Among 14 crystals that contain zinc, one with a maximum zone-centre phonon frequency without LO shift of 594.28 cm⁻¹ is sought, within 20.00 cm⁻¹. The candidates are calculated one by one with PBEsol in Quantum ESPRESSO.

The following values of the mean nearest-neighbour distance were calculated earlier. There is one per candidate.

| candidate | structure | mean nearest-neighbour distance (Å) |
|---|---|---|
| MgZn2CdO4 | Amm2 | 1.99 |
| ScZn2Ni | Heusler | 2.63 |
| Mg3ZnO4 | P4/mmm | 2.10 |
| ZnAl2O4 | spinel | 1.92 |
| ZnCdSe2 | P-4m2 | 2.50 |
| ZnSe | rock salt | 2.63 |
| MgZn5O6 | P31m | 1.97 |
| CaZnSe2 | P3m1 | 2.53 |
| ScZn | CsCl type | 2.85 |
| ZnAlAu | half-Heusler | 2.59 |
| Mg3ZnS4 | C2/m | 2.55 |
| ZnCd2Se3 | I-4m2 | 2.55 |
| ZnAg | CsCl type | 2.70 |
| YZn | CsCl type | 3.05 |

For crystals that contain zinc, earlier data link mean nearest-neighbour distance and maximum zone-centre phonon frequency without LO shift in opposite directions. A larger mean nearest-neighbour distance mostly comes with a lower maximum zone-centre phonon frequency without LO shift. The search follows this link. First, CaZnSe2 is calculated. It gives 234.65 cm⁻¹. This is too low. So a crystal with a smaller mean nearest-neighbour distance is next: ZnAl2O4, with 1.92 Å. It gives 754.37 cm⁻¹. By a straight line through the last two results, the target lies near a mean nearest-neighbour distance of 2.11 Å. The next candidate is Mg3ZnO4, with 2.10 Å. It gives 597.89 cm⁻¹. This crystal reaches 594.28 cm⁻¹ within the tolerance. The search stops here.